The question is which of 13 crystals of space group Cm that contain arsenic has a maximum zone-centre phonon frequency without LO shift of 599.33 cm⁻¹, within 10.00 cm⁻¹. We calculate the maximum zone-centre phonon frequency without LO shift for one candidate at a time, with PBEsol in the unnamed plane-wave code.

The following table gives, for each candidate, the mean nearest-neighbour distance as found in earlier calculations.

```
candidate	mean nearest-neighbour distance (Å)
Ga6SbAsP4	2.382
Ga3AlAs4	2.451
In4AsP3	2.553
Ga4SbAs2P	2.424
B3SbAsP	2.022
AlIn3As4	2.545
AlIn2SbAs2	2.558
Al3SbAsP	2.435
In7AsP6	2.550
Al3Ga5As4P4	2.383
Ga2In2AsP3	2.417
Ta2As3P	2.565
In4SbAs2P	2.612
```

For crystals of space group Cm that contain arsenic, earlier results indicate that the maximum zone-centre phonon frequency without LO shift is mostly lower when the mean nearest-neighbour distance is larger. The next candidate is chosen with this in mind.

We start with AlIn2SbAs2 and obtain a maximum zone-centre phonon frequency without LO shift of 336.87 cm⁻¹.

Since we are below the target, we move to a smaller mean nearest-neighbour distance. Ga6SbAsP4, at 2.382 Å, gives 372.35 cm⁻¹.

The value falls short of the target. A candidate with a smaller mean nearest-neighbour distance is B3SbAsP (2.022 Å), and its result is 761.26 cm⁻¹.

The search ran for three runs and did not find the wanted crystal. Both the rule that steered it and the results so far call for a mean nearest-neighbour distance between 2.022 Å and 2.382 Å. The list of untried candidates contains no crystal with a mean nearest-neighbour distance in that range. The closest result was that of B3SbAsP, 761.26 cm⁻¹.